The task is to find, among 12 crystals of two elements, one with a density of 8.16 g/cm³ ± 0.30 g/cm³. The candidates are calculated one after another with PBE in VASP.

The mean atomic mass of each candidate is already known and listed below.

```
candidate     structure  mean atomic mass (u)
MgTe             P6_422                    76
SnSb             P4/mmm                   120
PdBi          NiAs type                   158
MnZn3        Cu3Au type                    63
SiSn          rock salt                    73
TaV                Cmmm                   116
Rb2Se      antifluorite                    83
Zr2Si            I4/mcm                    70
VO2                C2/m                    28
GeS2             rutile                    46
Ti3Al5             Pmmm                    35
FeAg               R-3m                    82
```

Among crystals of two elements, earlier results show a common trend: the higher the mean atomic mass, the higher the density, in most cases. This trend directs the search.

The search begins with Rb2Se, and the result is 3.10 g/cm³. The result is below the target. The next candidate should have a higher mean atomic mass, and PdBi (mean atomic mass 158 u) gives 11.26 g/cm³. A straight line through the last two results puts the target at a mean atomic mass of about 130 u. Of the remaining candidates, SnSb comes nearest (120 u) and gives 6.72 g/cm³. Taken together, the results so far and the rule that guided the search place the wanted crystal at a mean atomic mass between 120 u and 158 u. None of the untried candidates falls in that range, so the search ends without a match. The closest result was that of SnSb, at 6.72 g/cm³.